**ZnGeO3 (R-3): setting the in-plane stress by means of the biaxial strain in the (0001) plane**

Which biaxial strain in the (0001) plane brings the in-plane stress of ZnGeO3 (R-3) to 10.4 GPa, within 1.0 GPa, was established by successive r2SCAN calculations with the unnamed code. Only the settings -2.4, -1.2, +1.2 and +2.4 % can be examined, as the runs are restricted to these values.

The value obtained at -2.4 %, the starting point, is -12.1 GPa. Because more stretching needs more tensile stress, a result that is too low points to the side of the range where +1.2 % lies, and the run at that setting gave 5.5 GPa.

A linear estimate based on the two most recent runs places the target near +2.2 %, so the next calculation is made at +2.4 %, the closest available setting. It yields 10.7 GPa. This lies within the tolerance, and the search ended there.

A summary of every run described above, listed in chronological order, is provided in the table below.

| strain (%) | in-plane stress (GPa) |
|---|---|
| -2.4 | -12.1 |
| 1.2 | 5.5 |
| 2.4 | 10.7 |